**Search for a target Young's modulus among crystals that contain zirconium**

The aim was to find which of 12 crystals that contain zirconium has a Young's modulus of 80 GPa, within 10 GPa. Candidates were calculated one after another using PET-MAD-S 1.6 in UPET. The formation energy of each candidate is known from earlier calculations and is listed below.

```
candidate,structure,formation energy (eV/atom)
ZrTi2VSi8,Amm2,-0.4903
ZrHf4N5,I4/mmm,-1.9241
ZrC,zinc blende,-0.4348
ZrTi3Si4Ge4,C2,-0.4493
Zr2CdHgS6,R32,-1.2160
ZrHf2TiN4,I-4m2,-1.9311
Zr3HfRe8,P3m1,-0.4167
ZrIr3Si3Ge,Pm,-0.6156
Zr2TiN3,C2/m,-1.9361
Zr2Mo3N5,P-6m2,-0.8783
Zr4Hf4C3N5,Cm,-1.6919
Zr3Hf3TiN7,I4mm,-1.9274
```

Among crystals that contain zirconium, a higher formation energy mostly goes with a lower Young's modulus, according to earlier results. We use this to guide the search.

For the first candidate, Zr2TiN3, the Young's modulus came out as 340 GPa. To lower the result, the next candidate needed a higher formation energy. Zr3HfRe8, with -0.4167 eV/atom, gave 84 GPa. It is therefore the crystal that was looked for. The search required two runs.